# Crystals that contain lithium selected by maximum zone-centre phonon frequency without LO shift

Which of 8 crystals that contain lithium has a maximum zone-centre phonon frequency without LO shift of 748.7 cm⁻¹, to within 20.0 cm⁻¹? The maximum zone-centre phonon frequency without LO shift is obtained candidate by candidate from SevenNet-0 calculations in SevenNet 0.13.0.

Each candidate's mean nearest-neighbour distance has been determined in earlier calculations. The values are as follows.

| candidate | structure | mean nearest-neighbour distance (Å) |
|---|---|---|
| LiScZn4Ge4 | P4mm | 2.58 |
| Li2Cd2PN | R3m | 2.36 |
| LiAgO | half-Heusler | 2.35 |
| LiPbBO4 | I-4 | 1.65 |
| Li2ScVO4 | P2/m | 2.10 |
| LiAgO | P-42m | 1.95 |
| LiMn2Se4 | spinel | 2.52 |
| KLiTa2O6 | C2 | 2.06 |

In earlier work on crystals that contain lithium, crystals with a larger mean nearest-neighbour distance were mostly found to have a lower maximum zone-centre phonon frequency without LO shift. The search uses this tendency to select candidates.

The initial calculation, for Li2ScVO4, yields 521.6 cm⁻¹.

Since the result is too low, LiPbBO4 is chosen next for its smaller mean nearest-neighbour distance (1.65 Å). Its calculation yields 758.1 cm⁻¹.

The result matches the target of 748.7 cm⁻¹ within the tolerance, so this is the crystal that was looked for.